The question considered here is the share of I replaced by Cl at which RbAuI3 (C2/m) attains a mean nearest-neighbour distance of 2.8228 Å, with a tolerance of 0.0200 Å. Calculations with r2SCAN, carried out in VASP 6.6.1, are used to answer it. Calculations are available only at 0, 16.7, 50, 83.3 and 100 %.

At 50 %, the starting point, the calculation gives 2.6324 Å. The value is lower than the target. To establish which way to proceed, a second calculation is performed at 16.7 %, which yields 2.7688 Å. A straight line through the two most recent results suggests the target near 4 %. The closest available setting is at 0 %, and there the value is 2.8635 Å. No available setting meets the target. The results for the adjacent settings 0 % and 16.7 % bracket 2.8228 Å, yet both fall outside the tolerance. The nearest result is that of 0 %, namely 2.8635 Å, and a straight line between the two results reaches the target at roughly 7 %.